The question is which of 9 point defects in crystals that contain sulfur has a change in volume per atom of -1.120 %, within 0.100 %. I answer it by calculating the candidates one after another with PBE+D3(BJ) in Quantum ESPRESSO.

Here are the known values of the distance to the site's neighbours for the candidates, taken from earlier calculations.

```json
[
  {"candidate": "In4Se3S", "crystal structure": "P3m1", "defect": "Zn-doped, cell of 32 atoms", "mean distance to neighbours (Å)": 2.46},
  {"candidate": "Sb2S3", "crystal structure": "Pnma", "defect": "Bi-doped, cell of 40 atoms", "mean distance to neighbours (Å)": 2.71},
  {"candidate": "BiSBr", "crystal structure": "Pnma", "defect": "12.5% Pb", "mean distance to neighbours (Å)": 2.91},
  {"candidate": "In8Te2Se3S3", "crystal structure": "P3m1", "defect": "4.17% Pb", "mean distance to neighbours (Å)": 2.87},
  {"candidate": "Hg3SeS2", "crystal structure": "C2", "defect": "P-doped, cell of 24 atoms", "mean distance to neighbours (Å)": 2.43},
  {"candidate": "Al4TeSeS2", "crystal structure": "P3m1", "defect": "25% Zn", "mean distance to neighbours (Å)": 2.33},
  {"candidate": "Hg3TeS2", "crystal structure": "C2", "defect": "Br-doped, cell of 24 atoms", "mean distance to neighbours (Å)": 2.82},
  {"candidate": "GaInS2", "crystal structure": "P-6m2", "defect": "Mg-doped, cell of 32 atoms", "mean distance to neighbours (Å)": 2.52},
  {"candidate": "BiSbTe2S", "crystal structure": "R3m", "defect": "P-doped, cell of 35 atoms", "mean distance to neighbours (Å)": 2.88}
]
```

To choose the next candidate, I relied on earlier results for point defects in crystals that contain sulfur: in these, a larger distance to the site's neighbours mostly comes with a larger change in volume per atom.

I started with Al4TeSeS2 with 25% Zn. Its change in volume per atom comes out as -1.311 %. Since the result is too low, I moved to P-doped Hg3SeS2, whose distance to the site's neighbours is larger at 2.43 Å. The result is -1.932 %. The result for P-doped Hg3SeS2 moved away from the target, against the rule of thumb, so the distance to the site's neighbours is not all that counts. I continue the search. Since the result is too low, I moved to Mg-doped GaInS2, whose distance to the site's neighbours is larger at 2.52 Å. The result is -1.185 %. I therefore ended the search here, since this is the crystal I set out to find.